Among 13 crystals of space group P3m1, which has a band gap of 2.106 eV, within 0.090 eV? We calculate the band gap for one candidate after another with LDA (VWN) in FLEUR MaX-R8.1. The crystal structures were relaxed beforehand with PBEsol. For all candidates, the mean atomic mass is available beforehand:

| candidate | mean atomic mass (u) |
|---|---|
| CdHgS2 | 94 |
| Al2GaAs2P | 51 |
| MgZn5S6 | 45 |
| ZnHgSe2 | 106 |
| Ta3CrMo2N6 | 73 |
| Mg3ZnO4 | 25 |
| AlGePbH | 77 |
| Cd2HgS3 | 87 |
| MgZnCdO3 | 42 |
| W3MoN4 | 88 |
| GaIn3Sb2As2 | 101 |
| Mg3Se2S | 44 |
| YScN2 | 40 |

For crystals of space group P3m1, earlier results indicate that the band gap is mostly smaller where the mean atomic mass is higher. The choice of candidates follows this trend.

1. Start with Cd2HgS3. The result is 0.198 eV.
2. The result falls short of the target. We therefore choose Mg3ZnO4, whose mean atomic mass is lower (25 u), and obtain 2.188 eV.

This crystal is the one sought, and the search ends.